The task is to find which of 15 crystals that contain gallium has a bulk modulus of 84.38 GPa, within 4.00 GPa. The bulk modulus is calculated for one candidate at a time with MACE-MPA-0 in MACE.

Values of formation energy for the candidates, as obtained in earlier calculations, are collected below.

<table>
<tr><th>candidate</th><th>structure</th><th>formation energy (eV/atom)</th></tr>
<tr><td>AlGaInN3</td><td>Cmc2_1</td><td>−0.626</td></tr>
<tr><td>Be2Al3GaO8</td><td>Pm</td><td>−2.853</td></tr>
<tr><td>Sr2GaSbO6</td><td>P4/mmm</td><td>−2.335</td></tr>
<tr><td>GaB3As4</td><td>P3m1</td><td>0.072</td></tr>
<tr><td>ScAlGa2O6</td><td>P1</td><td>−2.667</td></tr>
<tr><td>GaP</td><td>rock salt</td><td>−0.078</td></tr>
<tr><td>Ga2In3Sb4As</td><td>R3m</td><td>−0.121</td></tr>
<tr><td>GaInBi2</td><td>P3m1</td><td>0.028</td></tr>
<tr><td>YGa5N6</td><td>Cm</td><td>−0.615</td></tr>
<tr><td>Ga2Cd3SnO8</td><td>Cm</td><td>−1.591</td></tr>
<tr><td>AlGa5As5P</td><td>P3m1</td><td>−0.383</td></tr>
<tr><td>Al3Ga2InP6</td><td>Pm</td><td>−0.482</td></tr>
<tr><td>Ga2Ge</td><td>I4/mcm</td><td>0.100</td></tr>
<tr><td>La2ScGaO6</td><td>P2_1/c</td><td>−3.265</td></tr>
<tr><td>AlGaIn2O6</td><td>Imm2</td><td>−2.118</td></tr>
</table>

Within crystals that contain gallium, earlier results associate a higher formation energy mostly with a lower bulk modulus, which guides the choice.

Starting with Ga2In3Sb4As, the calculated bulk modulus is 43.94 GPa.

The result is too low. The next candidate therefore has a lower formation energy: Ga2Cd3SnO8, at −1.591 eV/atom, which gives 131.12 GPa.

From the last two results, a linear estimate locates the target at a formation energy of about −0.803 eV/atom. AlGaInN3, at −0.626 eV/atom, is the closest candidate left and gives 150.02 GPa.

The result for AlGaInN3 moved away from the target, contrary to the rule of thumb, so the formation energy alone does not determine the outcome. The search continues. As the result lies above the target, Al3Ga2InP6 is chosen next for its higher formation energy of −0.482 eV/atom. It yields 86.24 GPa.

This lies within the tolerance, which identifies this crystal as the one sought.